**Screening crystals of four elements for a target formation energy**

Task: find which of 13 crystals of four elements has a formation energy of −1.9285 eV/atom, within 0.0900 eV/atom. Formation energy is calculated one candidate at a time with PBE in the unnamed plane-wave code. Earlier calculations provide the following mean nearest-neighbour distances for the candidates.

```
candidate            mean nearest-neighbour distance (Å)
MnCr2AuO4 (C2/m)                                  1.9933
Zn2Al2CdO6 (R3m)                                  1.9649
NaLiSb2Se4 (P2_1/m)                               2.7141
Ba2YNbO6 (P4/mmm)                                 2.2312
ZnPt3S4O2 (Amm2)                                  2.2200
ZrHfGe2O8 (Pmmm)                                  1.9885
Ca4NbSbS8 (C2/m)                                  2.5700
Al2GaIn2P5 (Pm)                                   2.4232
TiNbSiGe (Cm)                                     2.5840
KZr2BiO6 (C2/m)                                   2.1098
CoPtSiGe (P2_1)                                   2.3661
SrCaVO4 (I4mm)                                    2.0650
Cd6TeSe2S3 (P31m)                                 2.6136
```

Earlier results for crystals of four elements mostly pair a larger mean nearest-neighbour distance with a higher formation energy. The next candidate is chosen on that basis.

1. The first candidate is TiNbSiGe, with a formation energy of −0.4119 eV/atom.
2. ZnPt3S4O2 follows, chosen for its smaller mean nearest-neighbour distance of 2.2200 Å. Result: −0.3888 eV/atom.
3. The result for ZnPt3S4O2 moved away from the target, against the rule of thumb. Mean nearest-neighbour distance is not the only factor. To bring the value down, Zn2Al2CdO6 (mean nearest-neighbour distance 1.9649 Å, so smaller) is tried: −1.9351 eV/atom.

Zn2Al2CdO6 yields −1.9351 eV/atom and satisfies the target of −1.9285 eV/atom.